# Finding the strain along [001] under uniaxial stress that gives Zr2HfTiO8 (I-42m) a wanted band gap

Using GLLB-SC in GPAW 26.7.0, the band gap of Zr2HfTiO8 (I-42m) is calculated at several values of the strain along [001] under uniaxial stress until it comes to 5.752 eV, within 0.004 eV. The crystal structures were relaxed beforehand with r2SCAN, a different method from the one used for these values. Only the following settings can be run: -1.5, -0.75, 0, +0.75 and +1.5 %.

The first run, at 0 %, gives 5.735 eV.

Too low. One run alone does not tell which way to move, so a second run follows at -1.5 %, giving 5.680 eV.

From the last two results, a straight line meets the target at roughly +0.46 %. The run at +0.75 %, the closest available, gives 5.750 eV.

This is within the tolerance, so the search stops here.